We look for the share of P replaced by As that brings the mean nearest-neighbour distance of SiP (single layer) to 2.3089 Å, within 0.0070 Å, using PBEsol calculations in GPAW. Each candidate setting must come from this list: 0, 33.3, 66.7, 83.3 and 100 %.

The search opens at 66.7 % with a result of 2.3242 Å. We are above the target but cannot yet tell which way to move, so the next run uses 100 % and returns 2.3579 Å. Wrong direction. We switch to the other side with 33.3 % and obtain 2.2898 Å. The target of 2.3089 Å falls in the gap between neighbouring settings 33.3 % and 66.7 %, and both results miss it by more than the tolerance. The search therefore settles on the nearer one, 66.7 %, with 2.3242 Å, and notes that a straight line between the two results meets the target at about 52 %.